For AlGa5As2P4 (Cm), the biaxial strain in the (100) plane is varied until the density reaches 4.42 g/cm³, within 0.01 g/cm³. Each value comes from PET-OMat-S+D3(BJ) in UPET. Settings available for runs: -4.5, -3, -1.5 and 0 %. Intermediate values are not covered.

The search begins at 0 %, with a result of 4.27 g/cm³.
The current result is too low, and stretching a crystal usually lowers its density. The search therefore moves to -3 % and obtains 4.42 g/cm³.
That is close enough to the target of 4.42 g/cm³, and no further runs are needed.